Which of 13 crystals of space group P-4m2 reaches a mean nearest-neighbour distance of 2.7167 Å, within 0.0300 Å, is settled by calculation. With PBE in VASP, the candidates are treated one at a time.

The following table lists the known mean atomic mass of every candidate.

```
candidate     mean atomic mass (u)
Be2TeSe                         56
In6Sb5As                       114
Sb2AsN                          83
Ba3Hf3Al2N2                    103
Rb3KSe2Br12                     78
Hf4Ni3P8                        76
Al2BiSb                         96
HfMoSe4                         98
Zr4Ni3P8                        53
Na4Tl3Au                       113
MgMnSe2                         59
Cs2Sr2Br3Cl3                    79
Ti4Ni3P8                        41
```

Earlier results for crystals of space group P-4m2 show that those with a higher mean atomic mass mostly have a larger mean nearest-neighbour distance. This guides the choice of the next candidate. We begin with Zr4Ni3P8 and obtain 2.4562 Å. To bring the value up, we move to a higher mean atomic mass and take Hf4Ni3P8, at 76 u. The calculation gives 2.4490 Å. Contrary to the rule of thumb, Hf4Ni3P8 lies further from the target. Evidently the mean atomic mass is not the whole story, and we continue. To bring the value up, we move to a higher mean atomic mass and take Al2BiSb, at 96 u. The calculation gives 2.7281 Å. The result meets the target of 2.7167 Å within the tolerance, and this crystal is the one sought.